The question was at which biaxial strain in the (110) plane the volume per atom of Ti4NiRu5 (P4/mmm) reaches 13.502 Å³, within 0.010 Å³. I answered it with PBEsol calculations in the unnamed plane-wave code. For the setting itself, the options are limited to -1.5, -1, -0.5 and 0 %.

Starting at -0.5 %, the calculation gave 13.661 Å³. With the current value too high, and given that stretching a crystal usually gives it more volume, the sensible next step was -1 %. It produced 13.579 Å³.

From a linear estimate through the last two runs, the target should be at about -1.47 %. At -1.5 %, the nearest available setting, the result was 13.496 Å³. This lands close enough to the target of 13.502 Å³, and the search ended after three runs.

Below is a table of all the runs described above, in the order I made them.

| strain (%) | volume per atom (Å³) |
|---|---|
| -0.5 | 13.661 |
| -1 | 13.579 |
| -1.5 | 13.496 |